We ask at which biaxial strain in the (001) plane the band gap of Zr2HfTiO8 (Immm) reaches 2.603 eV, within 0.009 eV, and answer with PBEsol calculations in VASP. Here the calculation accepts only a few settings, namely -1.6, -0.8, 0, +0.8 and +1.6 %.

We begin at +0.8 %, which gives 2.507 eV.

Too low. With only one run we lack a direction, so we calculate at +1.6 % and find 2.457 eV.

We fit a straight line to the last two runs and read off about -0.74 %. The run at -0.8 %, nearest to that, gives 2.600 eV.

That value lies close enough to the target, 2.603 eV, and we stop after three runs.

For reference, the table sets out all the runs so far, from first to last.

```
strain (%)	band gap (eV)
0.8	2.507
1.6	2.457
-0.8	2.600
```